## The bulk modulus of crystals that contain tin and the search for a prescribed value

A bulk modulus of 188.91 GPa, within 3.00 GPa, is to be found among 9 crystals that contain tin. Calculations with SevenNet-l3i5 in SevenNet 0.13.0 are carried out for one candidate at a time.

Earlier calculations provide the volume per atom for every candidate. These values are collected in the following table.

| candidate | structure | volume per atom (Å³) |
|---|---|---|
| Ba2TiSnO6 | Fm-3m | 13.9 |
| Hf2SiSnO8 | Immm | 11.5 |
| Hf3Si2Ge2SnO16 | C2 | 10.3 |
| CoRu5Sn6 | C2/m | 19.4 |
| Si3SnC4 | Amm2 | 11.8 |
| Cu2HgSnTe4 | Aem2 | 31.1 |
| CeSnO4 | I4_1/amd | 15.5 |
| Mg2Ti3SnO10 | Cm | 12.2 |
| Ba3Zr2SnO9 | P-3m1 | 15.1 |

In earlier results for crystals that contain tin, the bulk modulus mostly falls as the volume per atom rises, a larger volume per atom going with a lower bulk modulus. This trend guides the selection.

The search begins with Mg2Ti3SnO10, and its bulk modulus is found to be 150.27 GPa.

A crystal with a smaller volume per atom is needed because the last value is too low. The choice falls on Hf3Si2Ge2SnO16 (volume per atom 10.3 Å³), which gives 209.11 GPa.

A straight line through the last two results places the target at a volume per atom of about 11.0 Å³. Of the candidates left, Hf2SiSnO8 comes nearest, with 11.5 Å³, and it gives 204.36 GPa.

This result is too high, so a crystal with a larger volume per atom is taken next: Si3SnC4, with a volume per atom of 11.8 Å³. It gives 190.29 GPa.

This crystal meets the target of 188.91 GPa within the tolerance and is thus the one that was sought. The search required four runs.